The goal is a crystal with a maximum zone-centre phonon frequency without LO shift of 739.6 cm⁻¹, within 10.0 cm⁻¹, from a pool of 15 crystals that contain oxygen. Calculations with optB88-vdW, run in SIESTA, check the candidates one by one. From earlier calculations, the bulk modulus of each candidate is already known:

```
candidate         structure  bulk modulus (GPa)
Cu2O                  Pn-3m              113.83
K2SrSb2O7            I4/mmm               87.79
Li5AgSO2             P4/mmm               50.59
ReTcO6               P4/mmm              230.25
YAlO3      cubic perovskite              206.00
Rb2Sn2O5             P4/mmm               72.96
SnPb3O                Pm-3m               53.06
TaPbO3     cubic perovskite              193.84
SrZnO2               P4/mmm              103.71
WMoO4                 P-6m2              120.17
Ba2TiPbO6             Fm-3m              130.69
IrO2                 rutile              276.29
Mg4SiSnO8             F-43m              149.13
Ba2ZrPbO6             Fm-3m              132.71
Mg4SiPbO8             F-43m              133.96
```

Among crystals that contain oxygen, a higher bulk modulus has mostly gone with a higher maximum zone-centre phonon frequency without LO shift in earlier results, and the search uses this to pick candidates.

Calculated first, SrZnO2 yields a maximum zone-centre phonon frequency without LO shift of 489.8 cm⁻¹. The result lies below the target. We move to a crystal with a higher bulk modulus, TaPbO3 (193.84 GPa), and get 542.1 cm⁻¹. The result is too low. Aiming higher, we pick a candidate with a higher bulk modulus, namely IrO2 with 276.29 GPa, and obtain 737.1 cm⁻¹. This is the crystal the search was looking for, found after three runs.